In this example, the question is which of 14 crystals that contain nitrogen has a mean nearest-neighbour distance of 2.08 Å, within 0.02 Å. We calculate the mean nearest-neighbour distance for one candidate at a time, using r2SCAN in VASP 6.6.1. Before starting, here is the mean atomic mass of each candidate, which is already known.

<table>
<tr><th>candidate</th><th>structure</th><th>mean atomic mass (u)</th></tr>
<tr><td>Nb6CN2</td><td>P-3m1</td><td>66.38</td></tr>
<tr><td>ZnSnN2</td><td>P3m1</td><td>53.03</td></tr>
<tr><td>Ta2N</td><td>CdI2 type</td><td>125.30</td></tr>
<tr><td>Zr3Si3N8</td><td>P31c</td><td>33.57</td></tr>
<tr><td>ScGaIn2N4</td><td>P3m1</td><td>50.04</td></tr>
<tr><td>In5As4N</td><td>R3m</td><td>88.78</td></tr>
<tr><td>Ti4NbN5</td><td>C2/m</td><td>35.44</td></tr>
<tr><td>TaMo2CN2</td><td>Amm2</td><td>68.81</td></tr>
<tr><td>Ga6PN5</td><td>Cm</td><td>43.28</td></tr>
<tr><td>ScB3N4</td><td>P-43m</td><td>16.68</td></tr>
<tr><td>TaW2CN2</td><td>Amm2</td><td>98.11</td></tr>
<tr><td>HfWN2</td><td>P-6</td><td>97.59</td></tr>
<tr><td>Hf5TiN6</td><td>P2/m</td><td>85.36</td></tr>
<tr><td>MgTiN2</td><td>I-42d</td><td>25.05</td></tr>
</table>

What do earlier results for crystals that contain nitrogen tell us? Mostly, a higher mean atomic mass goes together with a larger mean nearest-neighbour distance, and we will let this guide the choice.

First on the list is Nb6CN2, which gives a mean nearest-neighbour distance of 2.18 Å.

Because the result is too high, we choose ScGaIn2N4, whose mean atomic mass of 50.04 u is lower. Its result is 2.06 Å.

This is the crystal we were looking for, so the search is finished.